Starting from 10 crystals of space group Cm, candidates were calculated one by one with LDA in VASP to find one with a formation energy of -0.9102 eV/atom, within 0.0400 eV/atom.

The table below lists the volume per atom of the candidates, taken from earlier calculations.

| candidate | volume per atom (Å³) |
|---|---|
| YGaInN3 | 14.283 |
| AlInSbP | 26.402 |
| Hg6Te3SeS2 | 29.545 |
| ScInN2 | 14.348 |
| Ge2Sb2Se2S3 | 22.909 |
| Cr2CuAgSe4 | 18.751 |
| TaReWAsP2 | 14.868 |
| Ge2Sb2SeS4 | 22.439 |
| In2SiGeO7 | 12.138 |
| Zn5CdTe3Se3 | 25.266 |

The choice of the next candidate was guided by earlier results for crystals of space group Cm: in these, a larger volume per atom was mostly found together with a higher formation energy.

TaReWAsP2 was taken as the first candidate. Its formation energy was -0.3944 eV/atom. To bring the value down, a smaller volume per atom was needed. In2SiGeO7, with a volume per atom of 12.138 Å³, came next and gave -2.3015 eV/atom. A straight line through the last two results put the target at a volume per atom of about 14.130 Å³. Of the crystals left, YGaInN3 came nearest (14.283 Å³), and it gave -0.8865 eV/atom. This was the crystal that had been looked for, and the search ended after three runs.